The question addressed here is what biaxial strain in the (001) plane gives ZnNi (P4/mmm) a minimum optical phonon frequency of 208.9 cm⁻¹, allowing a deviation of 0.5 cm⁻¹. It is answered by calculations with PBE in VASP 6.6.1. Calculations are available only at 0, +1, +2 and +3 %.

A first calculation at 0 % gives a value of 206.2 cm⁻¹.
The value from the first run, taken at an end of the range, was too low. Since the search cannot go further in that direction, it proceeds to +2 %, where the value is 212.8 cm⁻¹.
A straight line through the last two runs reaches the target at about +0.8 %. The nearest available setting, +1 %, gives 208.9 cm⁻¹.
This value meets the target within the tolerance, and the search is therefore complete.